# Selection by formation energy within a set of crystals that contain hafnium

The goal is to find, among 12 crystals that contain hafnium, a crystal with a formation energy of −2.4056 eV/atom. A deviation of 0.1000 eV/atom is accepted. The formation energy of each candidate is computed separately with PBEsol in GPAW 26.7.0. The candidates and their volumes per atom, known from earlier calculations, are shown in the table below.

```
candidate	structure	volume per atom (Å³)
HfNb2	cubic Laves	19.21
HfRu	CsCl type	16.54
ZrHf2Ti3Al2Ni	Pm	17.58
Hf2SeN2	Immm	17.25
ZrHfAlFe	F-43m	16.41
ZrHfTiGeO8	I-4	10.46
HfTiGe2O8	P-1	10.45
HfNbC2	R-3m	11.59
Hf2Nb3SiCN3	Imm2	12.24
HfTiO4	Cmmm	11.46
HfNbO4	P-42_1m	12.11
HfGeTe4	Cmc2_1	28.29
```

For crystals that contain hafnium, earlier results link the volume per atom and the formation energy. Where the volume per atom is larger, the formation energy is mostly higher. This guides the selection.

The first candidate is HfRu. Its formation energy comes out as −0.7586 eV/atom.

Too high, so we move to a smaller volume per atom. The candidate is HfTiGe2O8, at 10.45 Å³. The calculation yields −2.4677 eV/atom.

This matches the target of −2.4056 eV/atom within the tolerance. It is the crystal that was sought.